The question is at which pressure the mean nearest-neighbour distance of CsInCl4 (P4_2/nmc) reaches 2.518 Å, within 0.006 Å. Calculations with PBEsol in GPAW answer it. No runs can be made at settings other than 0, 2, 4 and 8 GPa.

A first run at 0 GPa gives 2.560 Å. The last result was too high. It follows from physics that pressure usually brings the atoms closer together. The search accordingly proceeds to 4 GPa. The run gives 2.485 Å. Drawing a straight line through the last two runs puts the target at about 2.2 GPa. The run is made at 2 GPa, as close as possible. It gives 2.515 Å. The tolerance is met. The search concludes with three runs in total.